**Finding the biaxial strain in the (001) plane that gives ScAl2GaN4 (P-42m) a chosen maximum zone-centre phonon frequency without LO shift**

We look for the biaxial strain in the (001) plane that brings the maximum zone-centre phonon frequency without LO shift of ScAl2GaN4 (P-42m) to 690.6 cm⁻¹, allowing a tolerance of 1.0 cm⁻¹. The calculations use PBEsol in VASP. Since calculations could be done at -1.6, -0.8, 0, +0.8 and +1.6 % only, the question must be answered among these values.

At 0 %, the starting point, the result is 699.3 cm⁻¹.

We are above the target, but one result is not enough to fix the direction. A run at +0.8 % gives 694.6 cm⁻¹.

A straight line through the last two runs reaches the target at about +1.48 %. The nearest available setting is +1.6 %, which gives 690.6 cm⁻¹.

Since this is within the tolerance of the target value, the search is complete after three runs.